This example shows how to search for the strain along [001] under uniaxial stress that brings the uniaxial stress of In5SbP4 (I-4m2) to 0.735 GPa, within 0.080 GPa. Each run is a PBEsol calculation in VASP. We are limited to a fixed set of settings here, namely -1.5, -0.75, +0.75 and +1.5 %, so no other values can be chosen.

The first run, at -1.5 %, gives -0.736 GPa. At the moment the value is too low. It helps to recall that more stretching needs more tensile stress. Following this, we choose -0.75 %, and the result is -0.369 GPa. If we draw a straight line through the last two results, it meets the target at roughly +1.51 %. We therefore run at +1.5 %, the closest available setting, and get 0.776 GPa. That is close enough to the target of 0.735 GPa, and we can stop.